Which of 14 crystals that contain aluminium has a formation energy of -1.33 eV/atom, within 0.05 eV/atom? We calculate the formation energy with PBEsol in VASP 6.6.1, one candidate at a time. The table lists the mean nearest-neighbour distance for each candidate. These values come from earlier calculations.

```
candidate,structure,mean nearest-neighbour distance (Å)
AlIn3N4,C2/m,2.1579
Al2GaIn2P5,Cm,2.3968
KNa3Al2In2,P-4m2,3.1275
AlRu2O4,spinel,1.8749
Al2Ga4As5P,Cm,2.4232
YTiAl2O6,R3,1.9517
Al7Co,C2/m,2.6332
VAl,WC type,2.6966
AlB4P4N,R3m,1.8776
Al2InN3,C2/m,2.0756
Mg2AlTlBr8,Cmmm,2.6247
Al2CO,R3m,1.9153
Al5GaN6,C2/m,2.0161
YAlIn2N4,P3m1,2.0703
```

Earlier results for crystals that contain aluminium give a useful rule. A larger mean nearest-neighbour distance mostly comes with a higher formation energy. So the mean nearest-neighbour distance guides the choice.

1. We start with AlIn3N4. The result is -0.14 eV/atom.
2. Above the target. Next candidate: AlRu2O4, with a smaller mean nearest-neighbour distance of 1.8749 Å. Result: -1.32 eV/atom.

This is the crystal we wanted. It took two runs.